Calculations with PBEsol in Quantum ESPRESSO 7.5 were run to find the strain along [0001] under uniaxial stress that brought the Fermi velocity of Co (hcp) to 3.88 ×10⁵ m/s within 0.01 ×10⁵ m/s. Runs were restricted to -1, 0, +1 and +2 %.

A first calculation at 0 % returned 3.85 ×10⁵ m/s. The first value was below the target. A probe at +1 % was made next and yielded 3.81 ×10⁵ m/s. The last two runs, joined by a straight line, indicated about -0.7 %. At -1 %, the closest available, the result was 3.88 ×10⁵ m/s. That value lay within the tolerance, and the search was closed.